Share of Ge replaced by C required for a given formation energy of SiGe (Pm)

The target is a formation energy of 0.46 eV/atom ± 0.01 eV/atom for SiGe (Pm). The share of Ge replaced by C is varied, and each setting is evaluated with PBE in GPAW. Runs can be carried out at 0, 12.5, 50, 87.5 and 100 % and at no other settings.

The first run, at 0 %, gave 0.03 eV/atom. The first run was made at the extreme end of the available settings, and its result was too low. Only settings on one side therefore remain, and 12.5 % was taken next. It gave 0.15 eV/atom. From a straight line through the last two points, the target is expected at approximately 45 %, so the nearest available setting, 50 %, was used next, giving 0.28 eV/atom. The step was too small. A run further along, at 100 %, resulted in 0.46 eV/atom. This lies within the tolerance, and the search was completed.

A complete list of the runs, in the order in which they were performed, is given in the table below.

| share replaced (%) | formation energy (eV/atom) |
|---|---|
| 0 | 0.03 |
| 12.5 | 0.15 |
| 50 | 0.28 |
| 100 | 0.46 |